The question was which of 15 crystals that contain magnesium had a band gap of 2.4 eV, within 0.2 eV. The band gap was calculated for one candidate at a time with LDA in GPAW 26.7.0. The following table lists the mean nearest-neighbour distance of every candidate, as obtained in earlier calculations.

\begin{tabular}{lrr}
\hline
candidate & structure & mean nearest-neighbour distance (Å) \\
\hline
Mg3ZnS4 & P4/mmm & 2.514 \\
MgCdHgSe3 & P3m1 & 2.577 \\
MgB2 & P6/mmm & 1.988 \\
MgCdSe2 & R3m & 2.556 \\
Mg4GePb & P4/mmm & 2.791 \\
LiMgN & half-Heusler & 2.127 \\
Mg2FeH6 & Fm-3m & 1.692 \\
CsMg4As2P & P4/mmm & 2.743 \\
MgGeO3 & R-3 & 1.891 \\
Mg5Al3 & C2 & 2.941 \\
Mg3HgS4 & P-4m2 & 2.432 \\
Mg2HfGeO6 & R3 & 1.943 \\
LiMgAgSn & F-43m & 2.837 \\
Li3Mg & Fm-3m & 2.912 \\
Mg3BN3 & P4/mmm & 1.738 \\
\hline
\end{tabular}

Earlier results for crystals that contain magnesium showed that those with a larger mean nearest-neighbour distance mostly had a smaller band gap, and this guided the choice of candidates. The search began with Mg2HfGeO6, which gave 4.2 eV. A candidate with a larger mean nearest-neighbour distance was needed because the result was too high. Mg3ZnS4, with 2.514 Å, gave 0.9 eV. From the last two results, a straight line gave a mean nearest-neighbour distance of about 2.254 Å for the target. LiMgN, at 2.127 Å, was the nearest remaining crystal and gave 2.5 eV. The crystal therefore met the requirement, and the search stopped here.